The task is to find, among 16 crystals that contain oxygen, a crystal whose band gap is 3.68 eV, to within 0.10 eV. Each candidate is calculated in turn with PBE in SIESTA.

We begin with what is already known. Earlier calculations provide the formation energy for every candidate, and these values are collected here.

| candidate | structure | formation energy (eV/atom) |
|---|---|---|
| YBiH2O4 | Pm | -1.906 |
| Zr3SnPb2O9 | P4/mmm | -2.454 |
| KScHf2O6 | Amm2 | -3.151 |
| SrAl2SnO6 | P-3m1 | -2.457 |
| Ca2PbO4 | Pbam | -2.211 |
| ZrNb2Pb3O9 | Cmm2 | -2.204 |
| Be3CdO4 | Amm2 | -2.146 |
| MgSc4ZnO8 | F-43m | -3.185 |
| CdSnO3 | Cm | -1.138 |
| Zn2Cd2SO3 | P4/mmm | -1.038 |
| SrCaHf2O6 | Pmm2 | -3.371 |
| LaAl2GaO6 | R3 | -2.728 |
| Ba2SrTi3O9 | Pmm2 | -3.267 |
| ZrNbO2 | P-6 | -2.169 |
| MnSnAs2O8 | C2/m | -1.211 |
| SrLa2SnO6 | R32 | -2.574 |

Among crystals that contain oxygen, earlier results show a general pattern: where the formation energy is higher, the band gap is mostly smaller. This helps guide the search.

The search starts with MnSnAs2O8, which gives 0.00 eV. As the value falls short of the target, a crystal with a lower formation energy is chosen next. This is KScHf2O6, at -3.151 eV/atom, and the result is 3.36 eV. A straight line through the last two results puts the target at a formation energy of about -3.336 eV/atom. Of the remaining candidates, SrCaHf2O6 comes nearest, with -3.371 eV/atom, and gives 3.64 eV. That is close enough to 3.68 eV, and the search ends with this crystal.